## A screen of crystals that contain gallium for a chosen density

Among 11 crystals that contain gallium, we look for a density of 5.1 g/cm³ within 0.1 g/cm³. Candidates are run one after another with PBE+D3(BJ) in VASP. Each candidate's mean atomic mass is known beforehand and given below.

```
candidate              mean atomic mass (u)
GaS (rock salt)                        50.9
Ga2Sb2Te3Se3 (Cm)                     100.3
GaCuAsCl (I2_12_12_1)                  60.9
GaIn5Se4S2 (Cm)                        85.3
GaIn3Se4 (P1)                          91.3
Ga2In2TeS3 (Cm)                        74.1
GaIn2Se3 (Cm)                          89.4
GaPSe2S2 (P2/m)                        53.8
GaAgTeSe (R3m)                         96.0
Al2GaSe2S (Cm)                         52.3
AlGa2BAs4 (Pm)                         59.6
```

Guiding the search is a trend seen earlier in crystals that contain gallium, whose members with a higher mean atomic mass mostly show a higher density.

1. We start with Ga2In2TeS3, which gives 4.6 g/cm³.
2. With the result too low, we turn to GaIn2Se3, which has a higher mean atomic mass (89.4 u). Result: 5.4 g/cm³.
3. A linear estimate based on the last two results gives a mean atomic mass of about 83.7 u. Of the remaining crystals, GaIn5Se4S2 is closest at 85.3 u, and its result is 5.1 g/cm³.

Here the search ends, since this is the crystal that was looked for.